# Finding a target Debye temperature among crystals that contain silicon

Search among 13 crystals that contain silicon for a Debye temperature of 193 K, within 20 K. Each Debye temperature is calculated separately, with PBEsol in VASP. The table lists the volume per atom of each candidate. The values come from earlier calculations.

<table>
<tr><th>candidate</th><th>volume per atom (Å³)</th></tr>
<tr><td>NbPdSi (Pnma)</td><td>14.811</td></tr>
<tr><td>BaAlSi (P-6m2)</td><td>26.869</td></tr>
<tr><td>Mg2SiSnO6 (Cm)</td><td>11.640</td></tr>
<tr><td>Si4GeC3 (P-43m)</td><td>12.601</td></tr>
<tr><td>Si3N4 (Fd-3m)</td><td>8.301</td></tr>
<tr><td>ScInSiGeO7 (P1)</td><td>12.241</td></tr>
<tr><td>Li4SiGeO6 (Cm)</td><td>10.223</td></tr>
<tr><td>LuRu2Si2 (I4/mmm)</td><td>15.907</td></tr>
<tr><td>ScSi (Cmcm)</td><td>17.664</td></tr>
<tr><td>SiPb6O8 (F-43m)</td><td>19.704</td></tr>
<tr><td>HfWSi (Pnma)</td><td>16.204</td></tr>
<tr><td>Mo3Si (Pm-3n)</td><td>14.372</td></tr>
<tr><td>SiGe2SnO8 (P-1)</td><td>9.663</td></tr>
</table>

In crystals that contain silicon, the Debye temperature is mostly lower where the volume per atom is larger. Earlier results show this, and we use it to choose.

The search begins with SiGe2SnO8, whose Debye temperature is 726 K.

The result is above the target. So the next pick is SiPb6O8, with a larger volume per atom of 19.704 Å³. It gives 203 K.

The tolerance is met, so this is the crystal we wanted.